Matching a target ionisation energy within films with (010) faces

Find one of 8 films with (010) faces whose ionisation energy is 6.64 eV, within 0.10 eV. You compute the candidates one after another using PBEsol in GPAW. All calculations use geometries relaxed beforehand with HSE06.

For each candidate we already know the band gap from previous calculations, as the table shows.

```
candidate	crystal structure	film	band gap (eV)
Ba2SrS3(010)	Immm	9.3 Å	2.10
Al4GaAsP4(010)	Cm	3.9 Å	2.14
Ga2In2Te5S(010)	Cm	8.3 Å	1.30
BaMgF4(010)	Cmc2_1	21.9 Å	6.42
GaHO2(010)	Pnma	7.4 Å	2.59
NbAlO4(010)	P2_12_12	9.9 Å	2.19
TaGaO4(010)	P2/c	11.2 Å	3.00
Sr2MgSb2(010)	Cmc2_1	8.8 Å	0.84
```

The choice follows a trend from earlier results for films with (010) faces. Where the band gap is larger, the ionisation energy is mostly higher as well.

You start with TaGaO4(010), which gives 7.51 eV.

The result lies above the target. You move to a smaller band gap and pick Ba2SrS3(010) (2.10 eV), which yields 4.36 eV.

Joining the last two results by a straight line, you expect the target at a band gap of about 2.75 eV. You pick GaHO2(010), at 2.59 eV, and get 6.66 eV.

That matches the target of 6.64 eV, and the search ends after three runs.